### Locating a wanted c-axis lattice thermal conductivity at 300 K among crystals with the wurtzite structure

I ask which of 10 crystals with the wurtzite structure has a c-axis lattice thermal conductivity at 300 K of 21 W/(m K), within 3 W/(m K), and calculate the c-axis lattice thermal conductivity at 300 K for one candidate at a time with PET-OMat-S in UPET.

The mean atomic mass of each candidate is already known and is listed below.

```json
[
  {"candidate": "ZnTe", "mean atomic mass (u)": 96.5},
  {"candidate": "MgS", "mean atomic mass (u)": 28.2},
  {"candidate": "ZnS", "mean atomic mass (u)": 48.7},
  {"candidate": "ZnSe", "mean atomic mass (u)": 72.2},
  {"candidate": "BAs", "mean atomic mass (u)": 42.9},
  {"candidate": "AlP", "mean atomic mass (u)": 29.0},
  {"candidate": "InBi", "mean atomic mass (u)": 161.9},
  {"candidate": "InSb", "mean atomic mass (u)": 118.3},
  {"candidate": "MgSe", "mean atomic mass (u)": 51.6},
  {"candidate": "MgTe", "mean atomic mass (u)": 76.0}
]
```

I choose candidates with the help of earlier results for crystals with the wurtzite structure: in these, the mean atomic mass and the c-axis lattice thermal conductivity at 300 K mostly move in opposite directions, so a higher mean atomic mass points to a lower c-axis lattice thermal conductivity at 300 K.

Beginning with ZnSe, I get 14 W/(m K).

To bring the value up I take ZnS, whose mean atomic mass of 48.7 u is lower. It yields 33 W/(m K).

From the last two results, a straight line points to a mean atomic mass of about 63.5 u. I take MgSe, whose mean atomic mass of 51.6 u is the closest remaining, and get 21 W/(m K).

This is the crystal I was looking for.